**Effect of biaxial strain in the (100) plane on the strain normal to the plane of LuAgS2 (I4_1/amd)**

The search determines the biaxial strain in the (100) plane at which the strain normal to the plane of LuAgS2 (I4_1/amd) reaches -1.20 % to within 0.10 %, using r2SCAN calculations in the unnamed code. The computed data cover only the settings -1.6, -0.8, +0.8 and +1.6 %.

At -1.6 % the result is 1.11 %.

The result is too high, and because a crystal that is stretched in a plane usually gets thinner across it, the correction points toward -0.8 %. The run there gives 0.55 %.

A linear estimate places the target at about +1.70 %. The run at the nearest setting, +1.6 %, yields -1.22 %.

As this lies within the tolerance, no further runs are needed. The search took three runs.